Tuning the lattice parameter c of SiGe3O8 (C2/m) by share of Ge replaced by Sn

The target is a lattice parameter c of 4.736 Å for SiGe3O8 (C2/m), with an accepted deviation of 0.020 Å. The required share of Ge replaced by Sn is found from a series of WC calculations in SIESTA. Only the settings 0, 33.3, 66.7 and 100 % are available for runs.

The first run is made at 0 % and gives 4.403 Å. The first run was made at the extreme setting of the range, and the value obtained there was too low. Only settings on one side remain, so 33.3 % is run next. It gives 4.515 Å. A straight line through the last two runs reaches the target at about 99 %. The nearest available setting, 100 %, is used next and gives 4.731 Å. This result is accepted as within the tolerance, and the search is concluded.